### Among crystals that contain selenium: which crystal has the band gap we need

Which of 17 crystals that contain selenium has a band gap of 1.977 eV, within 0.080 eV? We calculate the band gap with r2SCAN in GPAW 26.7.0, one candidate at a time. From earlier calculations, each candidate has a known formation energy. The table collects them.

| candidate | structure | formation energy (eV/atom) |
|---|---|---|
| KHgSe | C2/m | -0.82 |
| Pb4Se3S | P4/mmm | -0.67 |
| Ge3SnSe4 | Pmmm | -0.19 |
| LiAgSe | half-Heusler | -0.63 |
| KCu4Se3 | P4/mmm | -0.45 |
| SnPb5TeSe5 | P3m1 | -0.59 |
| SrBi2Se6 | P-31m | -0.48 |
| ZnGa2Se4 | I-4 | -0.78 |
| Zn4Se3S | Cc | -0.89 |
| Zn3CdSe2S2 | Cmm2 | -0.87 |
| PbSe2 | Pbcn | -0.34 |
| Zn6TeSeS4 | P3m1 | -0.86 |
| CuAgHgSnSe4 | Aem2 | -0.25 |
| Ge5SnTeSe5 | P3m1 | -0.18 |
| P2Se5 | Fdd2 | 0.06 |
| CrGe2SeS2 | Immm | -0.35 |
| TiSn3Se4S4 | Cm | -0.66 |

Earlier results for crystals that contain selenium link the two properties the opposite way: a higher formation energy mostly comes with a smaller band gap. This holds for crystals that contain selenium, and we use it to guide the choice.

We begin with TiSn3Se4S4 and get 0.380 eV. That is too low. So next we pick a crystal with a lower formation energy: Zn4Se3S, at -0.89 eV/atom. It gives 2.000 eV. The search is over after two runs: this crystal is the one we were looking for.